For GaTe (single layer), the biaxial strain in its plane giving an electron affinity of 3.906 eV (within 0.006 eV) is determined by a series of PBE runs in ABINIT. Calculations are available for -0.75, 0, +0.75 and +1.5 % only.

The first calculation, at 0 %, results in 3.879 eV. This is too low, and the direction of the required change is not known from one run, so a second run is made at +1.5 %. It gives 3.972 eV. A linear estimate from the last two runs places the target at about +0.44 %, so the nearest available setting, +0.75 %, is used. It gives 3.907 eV. This meets the target: at +0.75 %, 3.907 eV is obtained, after three runs in all.